Objective: the biaxial strain in the (0001) plane at which Ga3SbAsP (P3m1) has an in-plane stress of 1.08 GPa, to within 0.20 GPa. Method: PET-OMat-S as implemented in UPET. Calculations are available only at the following settings: -1.5, -0.75, +0.75 and +1.5 %.

Starting at −1.5 %, the calculation returns −2.01 GPa. The result so far is too low. Given that more stretching needs more tensile stress, −0.75 % is chosen next and yields −0.98 GPa.

The linear estimate is +0.75 %. The nearest setting, +0.75 %, is calculated next and gives 0.95 GPa. This lies within the tolerance, and the search ends.